### Candidates from crystals of three elements with a target shortest interatomic distance

The aim is to find, among 16 crystals of three elements, one with a shortest interatomic distance of 2.515 Å, within 0.030 Å. Candidates are calculated one by one with PBEsol in the unnamed code.

Each candidate's mean atomic mass is available in advance, as listed here.

```
candidate         structure  mean atomic mass (u)
NiMoP                 P-62m                 61.87
CsSnI3               P4/mbm                126.46
CaCuO2                 Cmmm                 33.91
CuIr2S4              spinel                 82.32
Ti3InN                Pm-3m                 54.49
SrHfO3               I4/mcm                 62.82
Hf2InC             P6_3/mmc                120.95
Ba4Sb2O              I4/mmm                115.55
ZrRuAs                P-62m                 89.07
Ti2AlN             P6_3/mmc                 34.18
Mg2NbN3                C2/c                 30.59
Ti3AlC                Pm-3m                 36.52
VCu3S4                P-43m                 46.23
PbZrO3     cubic perovskite                 69.28
KTaO3      cubic perovskite                 53.61
CaSnS3     cubic perovskite                 50.99
```

Among crystals of three elements, a higher mean atomic mass mostly goes with a larger shortest interatomic distance, according to earlier results. The search uses this.

The search starts with CsSnI3, which gives 3.091 Å.

This is too high, so the next candidate has a lower mean atomic mass: PbZrO3, with 69.28 u. It gives 2.071 Å.

Joining the last two results by a straight line, the target corresponds to a mean atomic mass near 94.17 u. Next is ZrRuAs, at 89.07 u, giving 2.515 Å.

This is the crystal sought, and the search ends.